To answer at which biaxial strain in the (001) plane the band gap of Ge2SnO6 (C2/c) reaches 2.102 eV within 0.005 eV, runs with LDA in VASP are carried out. Relaxed structures were taken from a prior step with PBEsol. Within this work, runs are possible at -0.5, 0, +0.5 and +1 % and at no other settings.

First, 0 % is tried, giving 2.181 eV.

Since the value is too high and one run alone cannot show the direction, a second run follows at +0.5 %, giving 2.145 eV.

Drawing a straight line through the last two results puts the target at about +1.10 %, so the next run is at +1 %, the nearest setting available. It gives 2.103 eV.

Since this result is close enough to the target of 2.102 eV, the search ends.

For reference, every run discussed in this section is collected in the following table in chronological order.

```
strain (%)  band gap (eV)
0                   2.181
0.5                 2.145
1                   2.103
```